## Identifying crystals that contain oxygen with a target mean nearest-neighbour distance

From a pool of 13 crystals that contain oxygen, one candidate at a time is calculated with PET-MAD-S 1.6+D3(BJ) in UPET, with the goal of finding a mean nearest-neighbour distance of 1.9742 Å to within 0.0200 Å.

For each candidate, the mean atomic mass is available in advance and is shown below.

```
candidate          mean atomic mass (u)
Li2VBiO6 (R3)                      37.0
BAsO4 (I-4)                        25.0
TiSnO4 (Cmmm)                      38.4
Ba2ZnWO6 (Fm-3m)                   62.0
CdSnO2 (P2_1/m)                    65.8
LiSn2BiO6 (R3)                     54.9
RbHO (Cmcm)                        34.2
Sc2O3 (Pbcn)                       27.6
Na2HfMoO6 (R3)                     41.6
AlInO3 (R32)                       38.0
GaIn3O6 (R3)                       51.0
ZrHfO4 (P-4m2)                     55.6
SrCaTi2O6 (I-42m)                  31.9
```

Previous results for crystals that contain oxygen reveal a positive correlation: those with a higher mean atomic mass mostly exhibit a larger mean nearest-neighbour distance. This informs the order of evaluation.

1. For the first candidate, CdSnO2, the calculated mean nearest-neighbour distance is 2.1144 Å.
2. The result is above the target, so ZrHfO4, with a lower mean atomic mass of 55.6 u, is calculated next and gives 2.0631 Å.
3. The last two results, joined by a straight line, point to a mean atomic mass of about 37.9 u. Among the candidates left, AlInO3 is nearest, with 38.0 u, and gives 1.9648 Å.

AlInO3 meets the target with 1.9648 Å, after three runs.